## Locating a prescribed band gap among crystals of space group P3

Question: which of the 13 crystals of space group P3 has a band gap of 1.196 eV, within 0.100 eV? The band gap is calculated with r2SCAN in VASP, one candidate at a time.

The table lists the volume per atom of each candidate as obtained in earlier calculations.

| candidate | volume per atom (Å³) |
|---|---|
| V2WN3 | 9.804 |
| Ta2VN3 | 10.794 |
| Ta2MoN3 | 11.240 |
| Si2GeSnS8 | 31.077 |
| Ta2NbN3 | 11.426 |
| Si2Sb3AsO14 | 14.158 |
| GaIn4BN6 | 12.882 |
| Mg6Te4SeS | 30.280 |
| Si2GeSnTe8 | 49.685 |
| AlGaIn4N6 | 13.920 |
| Si2GeSnSe8 | 37.145 |
| Tl2SnBiAsS6 | 27.174 |
| Ta3V3C2N | 12.214 |

The choice is guided by earlier results for crystals of space group P3, in which those with a larger volume per atom mostly also have a larger band gap. Run 1, Ta3V3C2N: 0.000 eV. Below the target, so the choice moves to a larger volume per atom. Tl2SnBiAsS6 (27.174 Å³) gives 1.183 eV. The target is 1.196 eV, and this crystal meets it. Total: two runs.